Calculations with Stillinger-Weber in LAMMPS 22 Jul 2025 are used to find out which biaxial strain in the (001) plane brings the volume per atom of ZnS (zinc blende) to 19.922 Å³, to within 0.030 Å³. It should be kept in mind that runs are possible only at -2.4, -1.2, 0, +1.2 and +2.4 %.

Starting at 0 %, the calculated value is 19.749 Å³. The current result is too low. From physics it is known that stretching a crystal usually gives it more volume. Following this, the next run used +1.2 % and gave 19.926 Å³. With this value inside the tolerance, the search is finished.